Which of 8 crystals of space group I4/mmm that contain selenium comes to a Drude plasma energy of 3.61 eV, within 0.05 eV? Calculations with PBEsol in VASP, made one candidate at a time, answer this.

I list below the volume per atom of the candidates, as known from earlier calculations.

```
candidate,volume per atom (Å³)
KNi2Se2,19.27
TlCu2Se2,20.18
RbSe2,32.71
TlNi2Se2,19.08
KCu2Se2,20.74
AlCu2Se2,17.21
KCo2Se2,18.90
TlCo2Se2,18.84
```

Earlier results show a tendency among crystals of space group I4/mmm that contain selenium: a larger volume per atom mostly goes with a lower Drude plasma energy. This served as a guide for the choice. I began with RbSe2, which gave 2.86 eV. With the result too low, a smaller volume per atom was called for, and KCu2Se2 (20.74 Å³) came next, giving 2.72 eV. With KCu2Se2, the value moved away from the target instead of toward it, so the volume per atom cannot be the only factor. With the result too low, a smaller volume per atom was called for, and AlCu2Se2 (17.21 Å³) came next, giving 4.26 eV. A straight line through the last two results put the target at a volume per atom of about 18.70 Å³. Of the remaining candidates, TlCo2Se2 came nearest (18.84 Å³) and gave 3.61 eV. Its value matches the target of 3.61 eV within the tolerance, so this is the crystal I was looking for.